Using GFN1-xTB in tblite 0.8.0, we vary the share of Br replaced by Cl for AgBr (rock salt) until its longitudinal speed of sound comes to 3.348 km/s, within 0.003 km/s. We can run the calculations at 0, 25, 50, 75 and 100 %, and at no other settings.

We start at 50 % and obtain 3.409 km/s.
The value is above the target. Since one run gives no direction, we try 0 % next, which gives 3.341 km/s.
With the target between the results at 0 % and 50 %, we choose 25 % next and obtain 3.349 km/s.
The result lies within the tolerance, and the search is done after three runs.
Interpolation between the runs gives about 21.9 % for exactly 3.348 km/s.